## Looking for the pressure that gives NbRu (P4/mmm) the wanted volume per atom

Goal for NbRu (P4/mmm): find the pressure at which its volume per atom reaches 15.438 Å³, within 0.030 Å³. We calculate this with PBEsol in Quantum ESPRESSO. The available settings are limited to 0, 3, 6 and 12 GPa, and the answer must be sought among these.

We started at 6 GPa and got 15.107 Å³.
With the value too low and knowing that pressure lowers the volume per atom, we step over to 3 GPa. That run gives 15.273 Å³.
Drawing a straight line through the last two points puts the target near 0.0 GPa. So next is 0 GPa: 15.446 Å³.
Close enough to 15.438 Å³, so we're done.

The table below collects the runs above, oldest first.

\begin{tabular}{lr}
\hline
pressure (GPa) & volume per atom (Å³) \\
\hline
6 & 15.107 \\
3 & 15.273 \\
0 & 15.446 \\
\hline
\end{tabular}